At which strain along [001] under uniaxial stress does the transverse strain of LiFeP (P4/nmm) come to 0.5 %, within a tolerance of 0.1 %? To answer this, a series of r2SCAN calculations was run in the unnamed plane-wave code. Calculations are available only at -3, -1.5, +1.5 and +3 %, so the answer can be given only in terms of these settings.

The search begins at +3 %, where the calculation yields -0.4 %. The present value is too low. Given that a crystal that is stretched in one direction usually shrinks across it, the appropriate step is towards -1.5 %, and the run at that setting returned 0.3 %.

From a straight line through the last two results, the target should be reached at about -2.8 %, and the run at the nearest available setting, -3 %, yields 0.6 %. With this value inside the tolerance, the search is complete, having taken three runs in total.